Which biaxial strain in the (11-20) plane gives CoNiPt (P3m1) the mean nearest-neighbour distance we want?

Using PBEsol in VASP 6.6.1, I look for the biaxial strain in the (11-20) plane at which the mean nearest-neighbour distance of CoNiPt (P3m1) equals 2.490 Å, within 0.002 Å. Runs are available at -1.5, 0, +1.5 and +3 % and at no other setting.

At 0 %, the first result is 2.484 Å. The current result is too low. I use the fact that stretching a crystal usually moves its atoms apart to choose the side, and run +1.5 %. The result is 2.491 Å. This is within the tolerance of the target, so I stop here after two runs. If I interpolate between the runs, I expect exactly 2.490 Å at about +1.29 %.